The aim here is to find the biaxial strain in the (110) plane at which WC (rock salt) has a density of 15.947 g/cm³, give or take 0.010 g/cm³, using calculations with MACE-MPA-0 in MACE. Only certain settings are open to the calculations here, namely -1.5, -1, -0.5 and 0 %.

At 0 %, the starting point, the result is 15.923 g/cm³. At this point the value is too low. It is well established that stretching a crystal usually lowers its density, so -1 % is the sensible next step. It gives 16.038 g/cm³. With the target caught between the runs at -1 % and 0 %, the natural next step is -0.5 %, between the two, which yields 15.984 g/cm³. The target of 15.947 g/cm³ falls in the gap between two neighbouring settings, -0.5 % and 0 %, and neither result is within the tolerance. The search therefore stops with 0 % as the closest, at 15.923 g/cm³. Drawing a straight line between the two results suggests the target would be met at about -0.20 %.